## What strain along [0001] under uniaxial stress gives Y3InN4 (R-3m) the minimum direct gap we are after

We set out to find which strain along [0001] under uniaxial stress gives Y3InN4 (R-3m) a minimum direct gap of 2.049 eV, within 0.006 eV, by calculating with LAK in VASP. Each structure had first been relaxed with r2SCAN, a separate method from that used for the calculations themselves. Only certain settings are open to the calculations here, namely -2.4, -1.6, -0.8 and 0 %.

At 0 %, the starting point, the result is 2.030 eV.
The search began at an extreme setting, and the result came out too low. That leaves settings on one side only. Trying -1.6 % next gives 2.093 eV.
On a straight line through the last two points, the target falls at about -0.48 %. The closest setting we can use is -0.8 %, and it yields 2.062 eV.
No available setting hits the target. The neighbouring settings -0.8 % and 0 % bracket 2.049 eV, yet both miss it by more than the tolerance allows. The nearest result comes from -0.8 %, with 2.062 eV. Interpolating linearly between them puts the target at roughly -0.48 %.